## The band gap of AlIn2Cu3O6 (C2/m) as a function of biaxial strain in the (001) plane: work so far

At which biaxial strain in the (001) plane does AlIn2Cu3O6 (C2/m) reach a band gap of 0.39 eV, within 0.01 eV? We settle this with PBE calculations done in CP2K. The crystal structures were relaxed beforehand with PBEsol, a different method from the one used for these values. The calculations can be done at 0, +1, +2 and +3 % and at no other settings.

The search begins at +3 %, with a result of 0.32 eV. The first run already used the setting at the end of the range, and its value came out too low. Only settings on one side remain, so the next run used +1 %, which gave 0.46 eV. Drawing a straight line through the last two results puts the target at roughly +2.0 %. The next run was therefore at +2 %, the nearest available setting, and gives 0.39 eV. This result is inside the tolerance, so the search is complete.